Here the question is which of 10 lead-doped crystals reaches a change in volume per atom of 0.6 %, within 0.1 %. The candidates are calculated with MACE-MPA-0+D3(BJ) in MACE, one at a time.

Each candidate's distance to the site's neighbours has been calculated before, and the values are summarised below.

| candidate | crystal structure | defect | mean distance to neighbours (Å) |
|---|---|---|---|
| BiSI | Pnma | Pb-doped, cell of 24 atoms | 2.8731 |
| CdGeP2 | I-42d | Pb-doped, cell of 32 atoms | 2.6065 |
| ZnGa2O4 | spinel | Pb-doped, cell of 28 atoms | 2.2125 |
| Sr2SnO4 | Cmce | Pb-doped, cell of 28 atoms | 2.1699 |
| ScInCdO4 | R3m | Pb-doped, cell of 28 atoms | 2.3398 |
| MnAlFe2 | Immm | Pb-doped, +0.75% biaxial strain in the (100) plane, cell of 32 atoms | 2.5685 |
| InSe | R3m | Pb-doped, cell of 28 atoms | 2.7982 |
| Li5NbO5 | C2/m | Pb-doped, cell of 33 atoms | 2.4672 |
| GaIn3Te4 | P3m1 | Pb-doped, cell of 32 atoms | 2.9111 |
| Hf2SnSe3S3 | P3m1 | Pb-doped, cell of 36 atoms | 2.6765 |

For lead-doped crystals, a larger distance to the site's neighbours has mostly gone together with a smaller change in volume per atom in earlier results. We use this to decide which candidate to try.

1. The search starts with Pb-doped ZnGa2O4, which gives 4.2 %.
2. This is too high, so a crystal with a larger distance to the site's neighbours comes next: Pb-doped BiSI, with 2.8731 Å. It gives 0.2 %.
3. A linear estimate from the two most recent results suggests a distance to the site's neighbours of roughly 2.8070 Å. The closest candidate left is Pb-doped InSe, at 2.7982 Å, which yields 0.0 %.
4. With Pb-doped InSe, the value moved away from the target rather than towards it. The distance to the site's neighbours alone does not decide the outcome, so the search goes on. As the value falls short of the target, a crystal with a smaller distance to the site's neighbours is chosen next. This is Pb-doped Hf2SnSe3S3, at 2.6765 Å, and the result is 0.6 %.

Since the result lies within the tolerance of the target, this is the crystal we were searching for.